For SiO2 (rutile), the biaxial strain in the (100) plane is sought at which the in-plane stress comes to -9.0 GPa (within 0.9 GPa). The runs use LDA in GPAW. The accessible settings are limited to -1.6, -0.8, +0.8 and +1.6 %.

A first run at +1.6 % yields 9.4 GPa. -0.8 % is chosen next, because the value is too high and more stretching needs more tensile stress. It gives -4.7 GPa. A straight line through the last two runs reaches the target at about -1.53 %. The nearest available setting is -1.6 %, which gives -9.5 GPa. That is within the tolerance. The search stops here, after three runs.